Consider WMoN2 (P3m1). Calculations with PBEsol in VASP 6.6.1 are used to find the biaxial strain in the (0001) plane at which its mean nearest-neighbour distance equals 2.1726 Å, to within 0.0010 Å. The setting cannot be varied freely here, because results can be obtained at 0, +1, +2 and +3 % and at no other values.

We begin at 0 % and obtain 2.1495 Å. At this stage the value is too low. It is known that stretching a crystal usually moves its atoms apart, and so the setting +2 % should bring the value closer to the target. The run gives 2.1644 Å.

If the last two results are joined by a straight line, the target falls at about +3.1 %. We calculate at +3 %, the available setting nearest to it, and get 2.1727 Å. The result lies within the tolerance, and the search for 2.1726 Å is complete after three runs.